Among 11 crystals that contain sodium, we look for a band gap of 4.3 eV with a tolerance of 0.2 eV. The band gap of each candidate is calculated with optB88-vdW in VASP 6.6.1, one at a time. The structures used here are not relaxed with the same method. They were relaxed earlier with r2SCAN. For every candidate, the mean atomic mass is already known. It is listed in the table below.

```
candidate          mean atomic mass (u)
NaAuC2N2 (R-3)                    45.33
Na9Pb4 (Cmcm)                     79.67
K3NaW2O6 (P-3)                    50.33
Rb2NaInF6 (Fm-3m)                 42.27
K3NaSe2O6 (P-3)                   32.85
Na9Sn4 (Cmcm)                     52.44
K3NaTe2O6 (P-3)                   40.96
Na2GaInS4 (I-4)                   44.85
Na3Y3Se5S (Cm)                    63.55
Na2CuPS4 (I-4)                    33.59
K2NaSbCl6 (Fm-3m)                 43.56
```

Earlier results for crystals that contain sodium show that those with a higher mean atomic mass mostly have a smaller band gap. This rule guides the choice of the next candidate.

First, K3NaTe2O6 is calculated. The result is a band gap of 3.6 eV. To raise the result, we choose a lower mean atomic mass. The candidate Na2CuPS4 (33.59 u) gives 2.1 eV. For Na2CuPS4, the value went the wrong way, contrary to the rule of thumb. This shows that the mean atomic mass is not the only factor. We continue. To raise the result, we choose a lower mean atomic mass. The candidate K3NaSe2O6 (32.85 u) gives 4.4 eV. No further crystals need to be checked, because this result is within the tolerance. This crystal is the one that was looked for.